### Selecting from crystals that contain gallium by density

There are 8 crystals that contain gallium to choose from. We want a density of 4.441 g/cm³, with a tolerance of 0.090 g/cm³. UPET computes one candidate at a time with PET-MAD-S 1.6. We already know the mean atomic mass of every candidate. The table lists these values.

\begin{tabular}{lrr}
\hline
candidate & structure & mean atomic mass (u) \\
\hline
Ga5AsP4 & I-4m2 & 55 \\
YScTa2Ga4As4 & C222 & 90 \\
Ga10SbAs2P7 & Pm & 59 \\
LaAl2GaSb4 & Cm & 94 \\
Ga5AsPN3 & Cm & 50 \\
GaCdSbTe & R3m & 108 \\
GaIn3N4 & P3m1 & 59 \\
MgScGaO4 & R3m & 29 \\
\hline
\end{tabular}

Earlier results for crystals that contain gallium show a pattern. Those with a higher mean atomic mass mostly have a higher density. This guides the choice.

First candidate: Ga10SbAs2P7, with a density of 4.577 g/cm³.

The value is too high. We choose Ga5AsP4, whose mean atomic mass is lower, at 55 u. It returns 4.388 g/cm³.

This matches the target of 4.441 g/cm³. The crystal sought is found after two runs.